The biaxial strain in the (001) plane required for a prescribed volume per atom in Ba2HfSe2S2 (I4/mmm)

Using the unnamed code at the r2SCAN level, I search for the biaxial strain in the (001) plane that brings the volume per atom of Ba2HfSe2S2 (I4/mmm) to 28.42 Å³, with a tolerance of 0.08 Å³. For this question I was limited to -1.2, 0, +1.2 and +2.4 %.

A first calculation at 0 % results in 28.91 Å³. At this point my result was too high. It is known that stretching a crystal usually gives it more volume, so the next setting I chose was −1.2 %, and it yielded 28.40 Å³.

This matches the target of 28.42 Å³ within the tolerance, so I stopped the search after two runs. An interpolation between the runs places exactly 28.42 Å³ near −1.15 %.